**Search over biaxial strain in the (100) plane for a target mean nearest-neighbour distance in Ni4SiGe (Pmc2_1)**

This section describes a search for the biaxial strain in the (100) plane that brings the mean nearest-neighbour distance of Ni4SiGe (Pmc2_1) to 2.3162 Å, within a tolerance of 0.0006 Å. All runs used PBEsol in VASP. Runs could be performed only at -2.4, -1.6, -0.8 and 0 %.

At 0 %, the first calculation yields 2.3186 Å. At this point the value is too high. It is known that stretching a crystal usually moves its atoms apart. Following this, we chose −1.6 %, which gives 2.3134 Å. A straight line through the last two runs reaches the target at about −0.74 %. The nearest available setting is −0.8 %, which gives 2.3165 Å. This is within the tolerance of the target, and the search ends here.